### Exercise: searching crystals that contain lanthanum for a wanted elastic constant C12

Which crystal has an elastic constant C12 of 20.32 GPa, within 4.00 GPa? There are 14 crystals that contain lanthanum to choose from. We calculate the elastic constant C12 for one at a time, with PBEsol in the unnamed code. The table lists the formation energy for each candidate. These values come from earlier calculations.

\begin{tabular}{lrr}
\hline
candidate & structure & formation energy (eV/atom) \\
\hline
LaYGa2O6 & P4/mmm & -2.63 \\
LaGa2N3 & P-3m1 & -0.33 \\
Ca3La3CdPb & R-3m & -0.22 \\
LaSi2Ge2 & P-3m1 & -0.30 \\
LaI & NiAs type & -1.33 \\
LaSc2S4Br & P4/mmm & -1.90 \\
LaAs & rock salt & -1.54 \\
Na2La2Si3O10 & I4/mmm & -2.82 \\
La5Pb3Br & P6\_3/mcm & -0.92 \\
La2HS2F & P-6m2 & -2.40 \\
La2TiPbO6 & R-3 & -2.85 \\
LaIrGe & I4\_1md & -0.81 \\
La2Zr2O7 & Fd-3m & -3.57 \\
LaYAl2O6 & P-3m1 & -3.20 \\
\hline
\end{tabular}

Among crystals that contain lanthanum, a higher formation energy mostly goes with a lower elastic constant C12. This is known from earlier results, and it guides our choice.

For LaI, the first candidate, we get 28.25 GPa. We are too high. A crystal with a higher formation energy should help. La5Pb3Br has -0.92 eV/atom and gives 41.73 GPa. For La5Pb3Br the value moved the wrong way. The rule of thumb fails here. The formation energy alone does not decide the result. We continue. We are too high. A crystal with a higher formation energy should help. LaGa2N3 has -0.33 eV/atom and gives 127.92 GPa. The value for LaGa2N3 went away from the target. The formation energy is clearly not the only factor. The search continues. We are too high. A crystal with a higher formation energy should help. Ca3La3CdPb has -0.22 eV/atom and gives 22.70 GPa. This crystal is the one we were looking for.